Calculations with PBEsol in VASP 6.6.1 were used to find the strain along [100] under uniaxial stress that brings the density of SrRuO3 (I4/mcm) to 6.599 g/cm³ within 0.004 g/cm³. The computed settings are restricted to 0, +1.2, +2.4 and +3.6 %.

The first run, at +2.4 %, gives 6.541 g/cm³. It is known that stretching a crystal usually lowers its density. As the value so far is too low, the next run used +1.2 % and yielded 6.569 g/cm³.

A linear estimate based on the last two runs gives about −0.1 %. Of the available settings, 0 % is closest. It yields 6.597 g/cm³. This is within the tolerance, and the search ends after three runs.